Using r2SCAN in VASP, we searched for the biaxial strain in the (001) plane giving a strain normal to the plane of 1.0 % for Hf2Nb2Mo2C5 (Cm), to within 0.1 %. Only the settings -1.6, -0.8, +0.8 and +1.6 % were accessible to the calculations.

The first run, at +0.8 %, gave −0.5 %. Because a crystal that is stretched in a plane usually gets thinner across it, and the value so far was too low, we moved to −1.6 %. It gave 1.0 %. This was within the tolerance, and the search ended after two runs.